**Locating a target formation energy within a set of crystals that contain strontium**

Among 12 crystals that contain strontium, we searched for one with a formation energy of -1.94 eV/atom, within 0.10 eV/atom, calculating one candidate at a time with SevenNet 0.13.0 at the SevenNet-l3i5 level.

The following table collects the volumes per atom of the candidates, which are known from earlier calculations.

\begin{tabular}{lr}
\hline
candidate & volume per atom (Å³) \\
\hline
SrHfO3 (cubic perovskite) & 14.198 \\
SrZrO3 (P4mm) & 14.895 \\
Sr2BiSbO6 (C2/m) & 15.286 \\
BaSrZrTiO6 (Pmm2) & 14.081 \\
Sr2ZrTiO6 (Pmna) & 13.378 \\
Sr2NiCuSb2 (P-6m2) & 25.843 \\
SrZrCu4Si4 (P4mm) & 15.914 \\
SrCaCu2O4 (P4/mmm) & 12.785 \\
SrAgCO3F (P-6m2) & 15.656 \\
BaSrZnP2 (Cmc2\_1) & 27.442 \\
SrCaHfPbO6 (F-43m) & 14.694 \\
Ba2SrNb3O9 (Cmmm) & 14.128 \\
\hline
\end{tabular}

For crystals that contain strontium, earlier results indicate that the formation energy is mostly higher where the volume per atom is larger. We use this to guide the choice.

1. A first calculation for SrZrO3 gives -3.20 eV/atom.
2. As the result is too low, SrZrCu4Si4 was taken next because of its larger volume per atom, 15.914 Å³, and it gives -0.35 eV/atom.
3. On a linear estimate, the target should be met at a volume per atom near 15.346 Å³. Sr2BiSbO6, with a volume per atom of 15.286 Å³, is the nearest of the remaining crystals and gives -2.05 eV/atom.
4. Since the result falls short of the target, we moved to a larger volume per atom and calculated SrAgCO3F (15.656 Å³), obtaining -1.88 eV/atom.

This matches the target of -1.94 eV/atom within the tolerance, so this crystal is the one in question.